Searching crystals that contain hafnium for a chosen maximum zone-centre phonon frequency without LO shift

Which of 9 crystals that contain hafnium has a maximum zone-centre phonon frequency without LO shift of 642 cm⁻¹, within 30 cm⁻¹? We calculate the maximum zone-centre phonon frequency without LO shift for one candidate at a time with PBE in GPAW 26.7.0. As a guide, here is the known mean atomic mass of every candidate.

| candidate | structure | mean atomic mass (u) |
|---|---|---|
| Hf3As2S3 | P-62m | 98 |
| HfO2 | P4_2/mnm | 70 |
| Sr2HfTiO6 | I4/m | 50 |
| ZrHf3 | P-6m2 | 157 |
| HfTi2C3 | P-3m1 | 52 |
| HfAg3 | Cu3Au type | 126 |
| HfGe | P-3m1 | 126 |
| HfB2 | P6/mmm | 67 |
| Hf2NiRu | Heusler | 129 |

For crystals that contain hafnium, earlier results show that a higher mean atomic mass mostly goes with a lower maximum zone-centre phonon frequency without LO shift. This guides the choice.

We start with HfB2, which gives 801 cm⁻¹.

That is too high. So we take a crystal with a higher mean atomic mass: Hf3As2S3, at 98 u. It gives 376 cm⁻¹.

A linear estimate from the last two points gives a mean atomic mass of about 79 u. Of those left, HfO2 comes nearest, with 70 u. It gives 777 cm⁻¹.

The search ends without a match. By the results so far and the search rule, the wanted crystal should have a mean atomic mass between 70 u and 98 u. No untried candidate lies in that range. The closest result was HfO2's, at 777 cm⁻¹.